Among 13 crystals that contain hafnium, the search is for a crystal with a formation energy of -1.62 eV/atom, within 0.10 eV/atom, and the candidates are taken one by one and calculated with r2SCAN using VASP 6.6.1.

The volume per atom of each candidate, known from earlier calculations, is listed in the following table.

| candidate | structure | volume per atom (Å³) |
|---|---|---|
| HfTi7Si8 | Cm | 15.059 |
| Hf2Nb3C5 | R-3m | 11.681 |
| HfTiO4 | P-42_1m | 11.413 |
| Hf3Ti2NbN6 | C2/m | 10.789 |
| Zr3HfNb4N8 | P-6m2 | 11.240 |
| Hf2W3Si10 | C2/m | 14.399 |
| Hf2Zn | I4/mmm | 19.413 |
| Zr2HfTiN2 | Amm2 | 14.980 |
| Ce3HfO8 | P4/mmm | 12.655 |
| Ca3HfTi2O9 | P-3m1 | 12.187 |
| HfTa2Nb2C5 | R3m | 11.420 |
| HfSiGe2O8 | Pmmm | 9.844 |
| HfSnS4 | Imma | 23.423 |

The choice of candidates is guided by earlier results for crystals that contain hafnium, in which the formation energy is mostly higher where the volume per atom is larger.

The search begins with Hf3Ti2NbN6, whose formation energy comes out as -1.84 eV/atom. Because the value is below the target, HfTa2Nb2C5 is tried next, since its volume per atom of 11.420 Å³ is larger. It returns -0.82 eV/atom. The result is too high, so a candidate with a smaller volume per atom is needed, and Zr3HfNb4N8, at 11.240 Å³, gives -1.62 eV/atom. This crystal is therefore the one that was sought, and the search ends here.